Finding the pressure that gives Pb3SeS2 (Immm) a target mean nearest-neighbour distance

The goal is the pressure that brings the mean nearest-neighbour distance of Pb3SeS2 (Immm) to 2.959 Å, within 0.005 Å. We calculate with PBEsol in VASP 6.6.1. The data set contains runs at 0, 2, 4, 6 and 8 GPa only.

Starting at 2 GPa, the calculation gives 2.925 Å.

The current value is too low, and pressure usually brings the atoms closer together. The search therefore continues with 0 GPa, where it finds 2.956 Å. This value falls within the tolerance of the target, so the search ends here after two runs.